The aim was to find which of 10 crystals that contain molybdenum had a transverse speed of sound of 3.96 km/s, within 0.08 km/s. The transverse speed of sound was calculated for one candidate at a time with PET-OMat-S in UPET 0.3.1. Before the search, the volume per atom of each candidate was already known from earlier calculations:

| candidate | structure | volume per atom (Å³) |
|---|---|---|
| NbWMo2 | C2/m | 16.431 |
| Ba3MoO6 | C2/m | 17.498 |
| ZrWMo2Si4 | Pmm2 | 15.887 |
| IrMoSiGe | Pmm2 | 14.302 |
| NiMoP2 | P-3m1 | 13.543 |
| TiTaMo | Imma | 16.989 |
| TiMoN2 | Cc | 9.996 |
| Al5RhMo2 | P4/mmm | 15.119 |
| W5Mo3N8 | C2/m | 10.200 |
| Zr2Ti3MoN6 | Cm | 10.595 |

For crystals that contain molybdenum, earlier results indicated that the transverse speed of sound is mostly lower where the volume per atom is larger. This was used to pick candidates.

The search started from IrMoSiGe, which gave 2.30 km/s. The result was below the target, and the next candidate was chosen with a smaller volume per atom. This was TiMoN2 (9.996 Å³), which gave 4.69 km/s. A linear estimate from the last two results placed the target near a volume per atom of 11.311 Å³. The closest remaining candidate was Zr2Ti3MoN6, at 10.595 Å³, which gave 4.37 km/s. To bring the value down, a larger volume per atom was needed. NiMoP2, with a volume per atom of 13.543 Å³, came next and gave 3.91 km/s. This was the crystal that had been looked for, and the search ended after four runs.